## Selecting from crystals of space group P-4m2 by mean nearest-neighbour distance

Among 10 crystals of space group P-4m2, we look for one with a mean nearest-neighbour distance of 2.11 Å, within 0.03 Å. The mean nearest-neighbour distance is calculated with r2SCAN using VASP 6.6.1, for one candidate after another.

The mean atomic mass is already known for every candidate and is listed in the table below.

| candidate | mean atomic mass (u) |
|---|---|
| Ga3BP2N2 | 38.74 |
| La2InAgSb4 | 123.44 |
| AlBP2 | 24.93 |
| AlBAs2 | 46.91 |
| SiGe3 | 61.49 |
| KMgScN2 | 27.27 |
| GaTlSb2 | 129.41 |
| Ta2Fe2BiSb | 134.05 |
| LiAgPbN2 | 70.00 |
| AlBN2 | 16.45 |

For crystals of space group P-4m2, a higher mean atomic mass has mostly gone together with a larger mean nearest-neighbour distance in earlier results. We use this to decide which candidate to try.

The first candidate is KMgScN2, with a mean nearest-neighbour distance of 2.30 Å. Too high. AlBN2, with a lower mean atomic mass of 16.45 u, comes next. It yields 1.70 Å. A straight line through the last two results puts the target at a mean atomic mass of about 23.84 u. Of the remaining candidates, AlBP2 comes nearest, with 24.93 u, and gives 2.12 Å. With this result the search ends: this crystal is the one that was looked for.